## Search for a specified band gap in crystals that contain germanium

Using PBE0@PBE in GPAW, we calculate the band gap of 13 crystals that contain germanium one by one until a value of 1.562 eV, within 0.200 eV, is found. The crystal structures had been relaxed with r2SCAN before these calculations.

The table below gives the known mean atomic mass for every candidate.

| candidate | structure | mean atomic mass (u) |
|---|---|---|
| GeTe | R3m | 100.11 |
| Zn4SiGeO8 | I-4 | 35.02 |
| SiGeO4 | I-4 | 27.45 |
| SiGe2SnO8 | Pm | 35.00 |
| SiGeO4 | C222_1 | 27.45 |
| Si3Ge5Sn2 | Imm2 | 68.48 |
| ZrSi2GeO8 | C2 | 29.00 |
| Ge3Te2Se | P-3m1 | 92.01 |
| Si5Ge | Imm2 | 35.51 |
| Ge3N4 | P6_3/m | 39.13 |
| HfSiGePbO8 | P-1 | 51.20 |
| Si3Ge3N8 | Pm | 29.59 |
| Si7GeC8 | P3m1 | 22.83 |

Earlier results for crystals that contain germanium show that those with a higher mean atomic mass mostly have a smaller band gap. This guides the choice of candidates.

The calculation begins with SiGeO4 (C222_1) and yields 7.177 eV. The value is too high. We therefore turn to Ge3Te2Se, whose mean atomic mass is higher at 92.01 u, and obtain 1.027 eV. The value is too low. We therefore turn to Si3Ge5Sn2, whose mean atomic mass is lower at 68.48 u, and obtain 1.373 eV. The search is thus complete after three runs, with this crystal as the result.